Runs at different values of the biaxial strain in the (0001) plane were performed with vdW-DF-cx in SIESTA 5.4.2 in order to bring the mean nearest-neighbour distance of HfSnS4 (P-3m1) to 2.594 Å, within 0.002 Å. Only the settings -1.2, 0, +1.2 and +2.4 % could be sampled in the runs.

The initial run is performed at 0 % and gives 2.573 Å. The last value was found to be too low. This points to the side of +2.4 %, because stretching a crystal usually moves its atoms apart, and a value of 2.595 Å was obtained with that setting. This result meets the target within the tolerance. The search was accordingly concluded, two runs having been made in all. Interpolating between the results, a value of exactly 2.594 Å corresponds to a setting of approximately +2.29 %.